The question here is at which pressure the density of ZnCd5O6 (P-3m1) reaches 8.384 g/cm³, within 0.040 g/cm³. We answer it with MACE-MPA-0+D3(BJ) calculations in MACE 0.3.16. The available settings are 0, 5, 10 and 20 GPa, and no others can be run.

We start at 0 GPa and get 7.912 g/cm³.

Running 10 GPa next gives 8.412 g/cm³. The choice of side comes from the fact that pressure raises the density, and the value before it was too low. That lands within the tolerance, so we are done after two runs.